Calculations with WC in SIESTA 5.4.2 are made one candidate at a time, to find which of 14 crystals that contain aluminium has an effective hole mass of 1.3 mₑ, within 0.1 mₑ. These values rest on structures that had already been relaxed with a different method, PBE. Earlier calculations already give the band gap of each candidate, as the table shows.

```
candidate,band gap (eV)
NaLiAl2O4 (Pc),4.0
Al2Ga3As5 (I-4m2),0.7
Al2Ga3N5 (I-4m2),2.3
AlIn5P6 (P-4m2),0.8
Sc5AlN6 (P31m),0.7
La2YAl3O9 (P-3m1),3.1
AlGaS3 (Cc),2.1
LuScAl2O6 (P-3m1),3.7
LaAl2BiO6 (R32),2.5
Al3In3AsP5 (Pmm2),1.3
LaScAl2O6 (R32),3.7
AlGa5As2P4 (P3m1),0.5
LaY2Al3O9 (P-3m1),2.9
AlGa2N3 (P3m1),2.2
```

Guided by earlier results for crystals that contain aluminium, the search relies on the finding that those with a larger band gap mostly show a larger effective hole mass. To begin, Al2Ga3As5 is calculated. Its effective hole mass is 0.1 mₑ. Below the target, then. Next in line is LaAl2BiO6, chosen for its larger band gap of 2.5 eV, and it gives 1.8 mₑ. By a linear estimate from the last two results, the target lies near a band gap of 2.0 eV. The closest remaining candidate is AlGaS3, at 2.1 eV, which yields 1.5 mₑ. Too high, then. Next is Al3In3AsP5, whose band gap of 1.3 eV is smaller, and it yields 0.3 mₑ. After four runs, the search ends without a match. Judging by the results so far and the rule that steered the search, the crystal being sought should have a band gap between 1.3 eV and 2.1 eV, yet none of the untried candidates falls in that range. The nearest result came from AlGaS3, at 1.5 mₑ.